Among 9 crystals of space group Cm, which reaches a band gap of 2.172 eV to within 0.090 eV? Calculations with SIESTA at the PW91 level, one crystal at a time, decide it. Structures were relaxed beforehand with PBEsol.

Candidates and their mean atomic mass, known beforehand:

| candidate | mean atomic mass (u) |
|---|---|
| Sc2Al3In2N7 | 35.61 |
| BaSrTi2O6 | 41.67 |
| Si7Sn | 39.41 |
| Ga2In2As3P | 78.10 |
| Al2GaIn2As5 | 72.79 |
| Hf2SiC3 | 70.18 |
| Al3GaIn2P6 | 47.18 |
| ZrGe3O8 | 36.43 |
| Fe3Co3Ni4Pd2 | 66.00 |

Earlier results for crystals of space group Cm show that those with a higher mean atomic mass mostly have a smaller band gap, which guides the choice.

Starting with Ga2In2As3P, the band gap comes out as 0.000 eV. Too low. Next is Si7Sn, with the lower mean atomic mass of 39.41 u, giving 0.173 eV. Below the target, hence Sc2Al3In2N7 next, whose mean atomic mass of 35.61 u is lower. Result: 2.302 eV. A straight line through the last two results puts the target at a mean atomic mass of about 35.84 u. Closest among those left is ZrGe3O8 (36.43 u), which gives 2.193 eV. The target, 2.172 eV, is met within tolerance, so the search ends with this crystal after four runs.